The task is to find the strain along [100] under uniaxial stress at which Al2CuRu (Cmme) has a uniaxial stress of −3.558 GPa, within 0.800 GPa, using PBEsol in VASP. Calculations are available only at the following settings: -2.4, -1.2, +1.2 and +2.4 %.

The search begins at −2.4 %, with a result of −8.466 GPa. Because more stretching needs more tensile stress and the value so far is too low, −1.2 % is the setting to try next. It gives −4.018 GPa. This is within the tolerance, which ends the search after two runs.